Candidates: 10 crystals that contain aluminium. Target: a formation energy of -2.53 eV/atom, within 0.09 eV/atom. Method MACE-MPA-0+D3(BJ), code MACE 0.3.16, one candidate per run.

The volume per atom of each candidate is known from previous calculations:

```
candidate      structure  volume per atom (Å³)
AlGa4As5           I-4m2                 22.84
LuAl3O6               R3                  9.55
Al2GaIn4P7           R3m                 23.40
Al2CdS4           spinel                 19.20
Al2SbAs              R3m                 25.49
AlGaB2N4           P-6m2                 10.87
AlGaInSb3           Imm2                 30.62
Al4Ga2SbAs3P2         P1                 22.65
AlInCu2O4           P2/m                 11.98
Al2GaInO6          P-3m1                 10.35
```

In earlier results for crystals that contain aluminium, the formation energy is mostly higher when the volume per atom is larger. This is used to choose the next candidate. Starting with LuAl3O6 gives a formation energy of -3.36 eV/atom. Since the value is below the target, a candidate with a larger volume per atom follows: AlInCu2O4, at 11.98 Å³. Result: -1.69 eV/atom. From the last two points, a linear estimate points to a volume per atom of roughly 10.76 Å³. AlGaB2N4, with 10.87 Å³, is the nearest candidate left. Its result is -0.21 eV/atom. Contrary to the rule of thumb, AlGaB2N4 is further from the target than the previous candidate. The volume per atom is not the only factor. To bring the value down, Al2GaInO6 is taken next, with a smaller volume per atom of 10.35 Å³. It gives -2.55 eV/atom. This is the crystal that was looked for, after four runs.